The search described below seeks the pressure at which WSnO5 (Pm) has a change in volume per atom of −10.15 %, within 0.40 %, with every run done with WC in SIESTA. Runs are available at 5, 10, 15 and 20 GPa and at no other settings, which means the setting in question can only be one of these.

Starting at 10 GPa, the calculation gives −7.57 %. Since the value is too high and one run cannot indicate the direction, a second calculation is carried out at 5 GPa, with a result of −4.52 %. Drawing a straight line through the two most recent points puts the target at roughly 14.2 GPa, and the run at 15 GPa, the nearest available setting, yields −10.10 %. That is close enough to −10.15 % to fall within the tolerance, and no further runs were needed.